Calculations with SCC-DFTB, run in DFTB+, are used here to find the strain along [111] under uniaxial stress that brings the uniaxial stress of C (diamond) to 30.727 GPa within 3.000 GPa. Not every setting is open to calculation. Runs can be carried out at -2.4, -1.2, +1.2 and +2.4 % only.

A first calculation is made at -2.4 %. It returns -35.764 GPa. It is well established that more stretching needs more tensile stress. Given that the current value is too low, +1.2 % is the natural next choice, and it yields 15.631 GPa.

A straight line through the last two runs reaches the target at about +2.3 %. The nearest available setting is +2.4 %, which gives 29.645 GPa. Close enough: the search is complete.